**Reaching a set volume per atom in MgO (rock salt) by adjusting the biaxial strain in the (111) plane**

At which biaxial strain in the (111) plane does the volume per atom of MgO (rock salt) come to 9.977 Å³, within 0.020 Å³? Calculations with PBE in CP2K answer this. At present, the runs are limited to -1, 0, +1 and +2 %.

At 0 %, the starting run gives 9.664 Å³. So far the result is too low, and stretching a crystal usually gives it more volume. This points to +1 % as the next setting. It gives 9.826 Å³. A linear estimate from the previous two runs gives about +1.9 %. Next comes +2 %, the nearest available setting, with 9.988 Å³. That result is close enough to 9.977 Å³, and the search stops after three runs.